Finding the biaxial strain in the (11-20) plane that gives FeNi3 (R-3m) the wanted volume per atom

Task: find the biaxial strain in the (11-20) plane at which the volume per atom of FeNi3 (R-3m) reaches 10.59 Å³, within 0.01 Å³. We answer this with PBEsol calculations in VASP. Pick the setting from this list: -0.5, 0, +0.5 and +1 %. Other values cannot be run.

The first run is at 0 %. It gives 10.56 Å³.

The value so far is too low. Since stretching a crystal usually gives it more volume, we move to +0.5 %. It gives 10.63 Å³.

No setting meets the tolerance. The neighbouring settings 0 % and +0.5 % give results on either side of 10.59 Å³. The better of the two is 0 %, at 10.56 Å³. Linear interpolation puts the target near +0.21 %.